For CdPb3Te3Se (Pmmm), which strain along [010] under uniaxial stress brings the mean nearest-neighbour distance to 3.0419 Å, within 0.0010 Å? We calculate it with PBEsol, using VASP. The settings we can actually compute are -3.6, -2.4, -1.2 and 0 %, and no others.

Starting from 0 %, we obtain 3.0583 Å.

So far the result is too high. The physics helps here: stretching a crystal usually moves its atoms apart. Following that, we run −1.2 % and obtain 3.0504 Å.

From the last two runs, a straight line gives about −2.5 %. Closest available is −2.4 %, which gives 3.0422 Å.

That lands within the tolerance around the target 3.0419 Å, and we stop.